Tuning the pressure to reach a chosen volume per atom for Be4Te3Se (P-4m2)

Using HSE06 in VASP, we searched for the pressure at which the volume per atom of Be4Te3Se (P-4m2) equalled 19.3 Å³ within 0.1 Å³. Only 0, 2, 4 and 6 GPa were open to calculation, so the answer had to be chosen from among these values.

We began at 0 GPa and obtained 20.9 Å³. The result so far was too high. Since pressure lowers the volume per atom, the next run used 2 GPa, which gave 20.3 Å³.

The linear estimate from the last two runs was about 5.3 GPa. The closest setting available was 6 GPa, and it gave 19.3 Å³. With the result inside the tolerance around the target of 19.3 Å³, the search finished after three runs.